## Selection of a crystal with a chosen mean nearest-neighbour distance from crystals that contain calcium

This search runs through 8 crystals that contain calcium to find a mean nearest-neighbour distance of 2.0451 Å, allowing 0.0300 Å. Calculations with r2SCAN in VASP are done for one crystal at a time.

The candidates and their known mean atomic masses are listed here.

```
candidate           mean atomic mass (u)
Ca2GaCuTe4 (I-42m)                  90.5
Ca5TeSe4 (I4/m)                     64.4
CaZrO3 (Cmcm)                       35.9
BaCaZrTiO6 (P4mm)                   41.2
CaTe4S (Cmcm)                       97.1
CaO2 (I4_1/amd)                     24.0
CaGe2O5 (P-1)                       33.2
CaFePF (P4/nmm)                     36.5
```

Previous results for crystals that contain calcium relate the two properties. Those with a higher mean atomic mass mostly have a larger mean nearest-neighbour distance, and this directs the choice.

For the first candidate, Ca5TeSe4, the calculated mean nearest-neighbour distance is 2.9476 Å.

This is too high, so a crystal with a lower mean atomic mass is next: CaO2, with 24.0 u. It gives 2.0308 Å.

The search is complete. This crystal is the one that was looked for.